To answer at which biaxial strain in the (001) plane the maximum zone-centre phonon frequency without LO shift of CdHgS2 (P-4m2) reaches 266 cm⁻¹ within 1 cm⁻¹, runs with MACE-MPA-0 in MACE 0.3.16 are carried out. Within this work, runs are possible at -2.25, -1.5, -0.75 and 0 % and at no other settings.

Starting at 0 %, the calculation gives 255 cm⁻¹. Because the opening run already used the outermost setting and came out too low, the search could move in one direction only. The next run used -0.75 %, with the result 259 cm⁻¹.

A straight line through the last two runs reaches the target at about -2.06 %. The nearest available setting is -2.25 %, and it gives 266 cm⁻¹. With this value inside the tolerance, the search is complete after three runs.